For HfGeSe4 (I4_1/a), the strain along [100] under uniaxial stress is sought at which the mean nearest-neighbour distance equals 2.479 Å to within 0.001 Å. The runs are done with HSE06 in the unnamed code. The available settings are limited to -1.2, 0, +1.2 and +2.4 %.

Starting at 0 % gives a value of 2.467 Å. It is known that stretching a crystal usually moves its atoms apart. The value so far being too low, +2.4 % was chosen next and gave 2.479 Å. The value is close enough to the target, so no further run is needed. The search took two runs.